We look for the strain along [001] under uniaxial stress that gives Sc4InN5 (Immm) a volume per atom of 11.117 Å³, to within 0.010 Å³, using LDA in CP2K. The only settings we can calculate are -1.2, 0, +1.2 and +2.4 %.

The run at 0 % gives 11.190 Å³. The current value is too high. Because stretching a crystal usually gives it more volume, the search continues with -1.2 % and gets 11.113 Å³. This meets the target of 11.117 Å³, so no further runs are needed. An interpolation between the runs puts an exact 11.117 Å³ near -1.14 %.